Using the unnamed code with r2SCAN, candidates among 13 crystals of space group R3m are calculated one by one until one has a mean nearest-neighbour distance of 2.82 Å, within 0.03 Å. For each candidate the table gives the mean atomic mass, which is known beforehand.

\begin{tabular}{lr}
\hline
candidate & mean atomic mass (u) \\
\hline
AlInBiAs & 106 \\
In4CdAs4O & 89 \\
Ga5AsP3N & 53 \\
ZnBe3SeS3 & 33 \\
Li2In2Ag & 70 \\
Ga7Sb6N & 88 \\
Al4Sb3As & 69 \\
NbRe3Te4S4 & 108 \\
GeSnC3 & 45 \\
TiWCO & 65 \\
BePbAsP & 81 \\
MgCd4Te5 & 111 \\
Zn5Hg2Te6S & 109 \\
\hline
\end{tabular}

For crystals of space group R3m, earlier results link a higher mean atomic mass with a larger mean nearest-neighbour distance in most cases. Candidates are picked with this in mind.

1. For Al4Sb3As, taken first, the mean nearest-neighbour distance is 2.59 Å.
2. To bring the value up, Ga7Sb6N is chosen (mean atomic mass 88 u, higher). Result: 2.50 Å.
3. Ga7Sb6N does not fit the trend and moves the value away from the target. The mean atomic mass cannot be the whole story. To bring the value up, Zn5Hg2Te6S is chosen (mean atomic mass 109 u, higher). Result: 2.62 Å.
4. The result lies below the target. The next candidate therefore has a higher mean atomic mass: MgCd4Te5, at 111 u, which gives 2.83 Å.

This is the crystal that was looked for, so the search stops here.